One of 9 crystals of space group Amm2 with a formation energy of -1.17 eV/atom, within a tolerance of 0.08 eV/atom, is sought. The candidates are calculated in turn with SevenNet-0, using SevenNet.

From earlier calculations, the mean nearest-neighbour distance is known for each of the candidates. The table below gives these values.

```
candidate,mean nearest-neighbour distance (Å)
Zn3CdS4,2.3711
TaPb2BiO6,2.0726
Ba2NbBiO6,2.1557
Hf3CoRu2B3,2.3770
NiCu2Sn,2.5993
ScTaPb2O6,2.0607
Hf2VRu3Si3,2.5264
ZrNbSi4,2.5696
MnNi2Pd3Ge3,2.4893
```

In earlier results for crystals of space group Amm2, the formation energy mostly rises with the mean nearest-neighbour distance, a larger mean nearest-neighbour distance going with a higher formation energy. This trend guides the selection.

The search begins with MnNi2Pd3Ge3, and its formation energy is found to be -0.33 eV/atom. The value is too high. The next candidate is therefore Zn3CdS4, whose mean nearest-neighbour distance is smaller, at 2.3711 Å, and for which -0.71 eV/atom is obtained. Since the value exceeds the target, a candidate with a smaller mean nearest-neighbour distance is chosen, namely Ba2NbBiO6 (2.1557 Å). The calculation yields -2.40 eV/atom. It is expected, on the evidence of the completed runs and of the search rule, that the wanted crystal has a mean nearest-neighbour distance between 2.1557 Å and 2.3711 Å. No untried candidate is found in this interval, so the search ends here. Of the crystals computed, Zn3CdS4 came closest, with -0.71 eV/atom.